Candidates for a given Debye temperature among crystals of space group I4/mmm

The question addressed is which of 15 crystals of space group I4/mmm has a Debye temperature of 378.1 K, within 20.0 K. The Debye temperature is calculated one candidate at a time with PBEsol in VASP 6.6.1.

Below, the candidates are listed together with their mean nearest-neighbour distance, known from earlier calculations.

<table>
<tr><th>candidate</th><th>mean nearest-neighbour distance (Å)</th></tr>
<tr><td>Sc3AlN4</td><td>2.147</td></tr>
<tr><td>Hf2TiN3</td><td>2.167</td></tr>
<tr><td>SrCo2Si2</td><td>2.427</td></tr>
<tr><td>Zr2TaC3</td><td>2.253</td></tr>
<tr><td>ZrHf2C3</td><td>2.300</td></tr>
<tr><td>Ge3Te2Se</td><td>2.841</td></tr>
<tr><td>SrCu2Ge2</td><td>2.609</td></tr>
<tr><td>Ca2ZnN2</td><td>2.044</td></tr>
<tr><td>Mg4ZnO5</td><td>2.101</td></tr>
<tr><td>Cr2In</td><td>2.513</td></tr>
<tr><td>Al3Ag</td><td>2.854</td></tr>
<tr><td>Sc3GaN4</td><td>2.197</td></tr>
<tr><td>Sc3InN4</td><td>2.230</td></tr>
<tr><td>BaBe2P2</td><td>2.437</td></tr>
<tr><td>NbSi2</td><td>2.669</td></tr>
</table>

For crystals of space group I4/mmm, it is known from earlier results that a larger mean nearest-neighbour distance mostly goes with a lower Debye temperature. Candidates are chosen with this in mind.

A first calculation was made for ZrHf2C3, giving 586.3 K. The last result lies above the target, which points to a crystal with a larger mean nearest-neighbour distance. SrCu2Ge2, at 2.609 Å, produces 330.0 K. From a straight line through the last two points, the target is expected at a mean nearest-neighbour distance of about 2.551 Å. The run was made for Cr2In, whose mean nearest-neighbour distance of 2.513 Å is closest, giving 443.0 K. At this stage the search is considered complete, with no crystal found. The results so far, read together with the search rule, point to a mean nearest-neighbour distance between 2.513 Å and 2.609 Å. No untried candidate is located in that range. Of all the results, the one for SrCu2Ge2 came closest, at 330.0 K. The total effort amounted to three runs.